Calculations with PET-OMat-S in UPET 0.3.1 are used to search 11 crystals of space group I-4m2. The target is a minimum optical phonon frequency of 103.8 cm⁻¹, with a tolerance of 5.0 cm⁻¹. One candidate is calculated at a time. Each candidate's bulk modulus is available from earlier calculations. These values appear in the table that follows.

| candidate | bulk modulus (GPa) |
|---|---|
| NbGa2Ru | 161.34 |
| GaB2PN2 | 192.14 |
| Si5C | 108.57 |
| Zn2CdSe2S | 54.41 |
| AlGa4As3P2 | 66.01 |
| Al5As3P2 | 72.65 |
| TiFePdSi2 | 162.81 |
| HfPtRuSi2 | 197.40 |
| Li2FeCuO4 | 130.90 |
| TiMoC | 189.32 |
| Al3AsP2 | 77.09 |

Earlier results for crystals of space group I-4m2 show a pattern. Those with a higher bulk modulus mostly have a higher minimum optical phonon frequency. This guides the choice of candidates.

First, AlGa4As3P2 is calculated. Its minimum optical phonon frequency is 61.5 cm⁻¹.

The value is too low. A higher bulk modulus is called for, so Si5C comes next (108.57 GPa). The result is 136.6 cm⁻¹.

A straight line through the two latest results suggests a bulk modulus of about 89.98 GPa. Since Al3AsP2 lies nearest, at 77.09 GPa, it is calculated next. The value is 103.1 cm⁻¹.

The result matches the target of 103.8 cm⁻¹. This crystal is the one sought.